I want to find the strain along [111] under uniaxial stress at which CdS (zinc blende) has a uniaxial stress of 1.0 GPa, within 0.1 GPa. For this, I run PET-OMAD-S calculations in UPET. I can run the calculations only at the following settings: -1.5, -0.75, +0.75 and +1.5 %.

My first calculation is at +0.75 %, with a result of 0.5 GPa.

The last run left the value too low. Given that more stretching needs more tensile stress, the next setting should be +1.5 %. With it I get 1.0 GPa. This is close enough to 1.0 GPa, so no further run is needed.